Which pressure brings the lattice parameter b of Ni3PtSi3Ge (Pm) to 3.454 Å, within 0.003 Å? PBE calculations in CP2K are made at several settings to find out. Runs are available only at 0, 3, 6 and 9 GPa.

Starting at 0 GPa gives a value of 3.474 Å. So far the value was too high. The next setting, 3 GPa, lies on the side indicated by the fact that pressure usually shortens the lattice parameters. Its result was 3.453 Å. This is within the tolerance. The search ends after two runs. Interpolating between the runs places exactly 3.454 Å at about 2.86 GPa.